This search looked for a crystal among 12 crystals that contain platinum whose mean nearest-neighbour distance came to 2.782 Å within 0.010 Å, calculating each candidate in turn with PBE in VASP 6.6.1.

For all candidates, the mean atomic mass had been known in advance:

```
candidate     structure  mean atomic mass (u)
Au2PdPt12          C2/m                   189
MnNi4Pd2Pt         Pmmm                    87
Cu3Pt2             R-3m                   116
Fe3Pt        Cu3Au type                    91
MnPt3        Cu3Au type                   160
Fe3Co2Pt           P2/m                    80
InPt2       cubic Laves                   168
LaPt2Si2         P4/nmm                   117
PtPb2            I4/mcm                   203
MnGaNiPt          F-43m                    95
Al5CoPt3Ru         Amm2                    88
HfPtSe2S2          Imm2                    99
```

Since earlier results for crystals that contain platinum had mostly paired a higher mean atomic mass with a larger mean nearest-neighbour distance, this relation was used to pick the next candidate. The search started with InPt2, for which the result was 2.854 Å. This was too high, so a crystal with a lower mean atomic mass came next: MnPt3, with 160 u. It gave 2.776 Å. This was the crystal that had been looked for, and the search ended.